Matching a set band gap within crystals that contain lithium

We look among 13 crystals that contain lithium for one whose band gap is 4.69 eV, to within 0.20 eV. Each candidate is calculated separately with rSCAN in VASP 6.6.1. Structure relaxation was done separately, with PBE.

Known beforehand, the mean atomic mass of the candidates:

```
candidate   structure  mean atomic mass (u)
Li2ScTaIr4       R-3m                126.08
Li4GeS2O2        Cmcm                 21.83
Li2PtP2O7        Imma                 31.91
Cs2LiYCl6       Fm-3m                 57.44
Ca4LiGaAs4         Cm                 53.67
Li2HgSi2O6        R-3                 33.33
LiNd2AgBi4      P-4m2                154.90
Li2PdP2O7        Imma                 24.52
NaLiAs2F12       R-3m                 25.48
LiCuF2         P4/mmm                 27.12
Li4GeS4          Cmcm                 25.40
NaLiTaO2         P3m1                 48.58
Li4GeO4          Cmcm                 18.27
```

In earlier results for crystals that contain lithium, mean atomic mass and band gap mostly move in opposite directions: a higher mean atomic mass, a smaller band gap. That tells us where to look.

First candidate: Li4GeS2O2. Its band gap comes out at 2.28 eV.

Since that is too low, we pick a crystal with a lower mean atomic mass, namely Li4GeO4 at 18.27 u. It gives 4.75 eV.

So this is the crystal we were looking for.